# Searching among sheets that contain selenium for a given effective hole mass

Which of 13 sheets that contain selenium has an effective hole mass of 0.46 mₑ, give or take 0.02 mₑ? To answer this, we calculate the effective hole mass of one candidate after another, using PBE+D3(BJ) in VASP. Earlier calculations already give the minimum direct gap for each candidate, as listed in the following table.

```
candidate             form  minimum direct gap (eV)
PtSnSeS3      single layer                     1.61
Bi2Sb4Te6Se3  single layer                     1.03
WMo2Se2S4     single layer                     1.72
Sn5Se7S3      single layer                     0.81
Zr2Hf2Se3S5   single layer                     0.70
Y2Bi2Te3Se3   single layer                     1.60
Hf3TeSe5      single layer                     1.26
Hf2Sn2Se5S3   single layer                     1.25
WMo2Se3S3     single layer                     1.66
Bi4Sb2Te6Se3      2 layers                     0.50
PtSnSe3S          2 layers                     1.04
ZrSnSe3S          2 layers                     0.86
ZrHfSe4       single layer                     0.41
```

Among sheets that contain selenium, earlier results show that the effective hole mass is mostly larger when the minimum direct gap is larger, which gives us a sensible order in which to test the candidates. The first candidate is Hf2Sn2Se5S3, and the calculation gives 0.32 mₑ. Too low. A crystal with a larger minimum direct gap should bring us closer, so we try WMo2Se2S4 with 1.72 eV, which gives 0.56 mₑ. A straight line through the last two results puts the target at a minimum direct gap of about 1.52 eV. Of the candidates left, Y2Bi2Te3Se3 is closest, at 1.60 eV. It gives 0.47 mₑ. That makes this crystal the one sought, and no further candidates need to be checked.